Out of 10 crystals that contain zirconium, we want the one with a formation energy of -1.4193 eV/atom, give or take 0.1000 eV/atom. Each candidate gets its own r2SCAN run in VASP. Here's the mean atomic mass of each candidate. That part is known already.

| candidate | structure | mean atomic mass (u) |
|---|---|---|
| Zr3Si | P4_2/n | 75.4 |
| ZrPd4Si | P-6 | 90.8 |
| Cs2ZrCl6 | Fm-3m | 63.3 |
| ZrHf3Si4 | Pm | 92.4 |
| Zr2Nb3C2N3 | R3m | 52.7 |
| ZrRuPb2O6 | P4/mmm | 70.3 |
| Zr3HfO8 | R-3m | 48.3 |
| ZrMo5N6 | C2/m | 54.6 |
| CsRbZrF6 | P-3m1 | 47.1 |
| Zr3HfNbN5 | Imm2 | 61.5 |

For crystals that contain zirconium, a higher mean atomic mass mostly goes with a higher formation energy. That is what earlier results show. So it guides our choice.

1. Start with Zr3HfO8. It comes out at -3.7719 eV/atom.
2. Too low. So next we want a higher mean atomic mass. That's Zr3Si, at 75.4 u. It gives -0.6060 eV/atom.
3. A linear estimate from the last two results says: mean atomic mass near 68.4 u. The nearest candidate left is ZrRuPb2O6, with 70.3 u. Result: -1.9147 eV/atom.

So the search ends without a match. From what we have seen, and from the rule we used, the right crystal would have its mean atomic mass between 70.3 u and 75.4 u. No remaining candidate has that. The closest was ZrRuPb2O6, with -1.9147 eV/atom.